Which of 10 crystals that contain tungsten has a Young's modulus of 367.6 GPa, within 9.0 GPa? Runs with PET-OMat-S in UPET test one candidate at a time.

Table: formation energy for each candidate, from earlier calculations.

| candidate | structure | formation energy (eV/atom) |
|---|---|---|
| PdPtW6 | P4/mmm | 0.099 |
| Zr2HfW3N6 | P-6 | -1.066 |
| W2MoSi5Ge | Cm | -0.301 |
| HfW5N6 | C2/m | -0.246 |
| TaNbW2Si8 | Cmm2 | -0.371 |
| VWC2 | P3m1 | 0.260 |
| PdWGe | P-62m | 0.137 |
| Ru3W2 | R-3m | 0.155 |
| NbWSi3Ge | P4mm | -0.312 |
| Ti6CoNi2W3 | Cmmm | -0.203 |

Guide for the search: in earlier results for crystals that contain tungsten, the Young's modulus is mostly lower where the formation energy is higher.

First candidate: TaNbW2Si8. Its Young's modulus comes out at 334.2 GPa. Below the target. Next candidate: Zr2HfW3N6, with a lower formation energy of -1.066 eV/atom. Result: 370.1 GPa. This is the crystal we were looking for. No further candidate is needed.